At which thickness of a film with (11-20) faces does the electron affinity of Zn2CdHgS4 (P3m1) come to 4.24 eV, within 0.02 eV? This was determined from PBEsol calculations in the unnamed code. Only the settings 3.9, 5.9, 7.9 and 9.8 Å are accessible in the present set of runs.

A first calculation at 5.9 Å results in 4.02 eV. To establish a direction after this too-low value, we calculated at 7.9 Å, obtaining 4.20 eV. Because the previous step did not go far enough, the next run was at 9.8 Å. It gives 4.25 eV. Since this result is within the tolerance, no further runs were needed. In total, the search took three runs.